We determine the share of Ga replaced by In at which the lattice parameter c of GaS (P6_3/mmc) reaches 16.031 Å within 0.020 Å, using rev-vdW-DF2 calculations in VASP 6.6.1. Runs are available at 0, 25, 62.5, 87.5 and 100 % and at no intermediate values.

A first calculation at 62.5 % returns 15.911 Å.

The value falls short of the target. Since a single run gives no direction, we try 100 % next, obtaining 16.081 Å.

Following a straight line through the latest pair of runs points to roughly 89 %. The calculation at 87.5 % returns 16.022 Å.

The result agrees with the target of 16.031 Å within the tolerance, and the search is complete.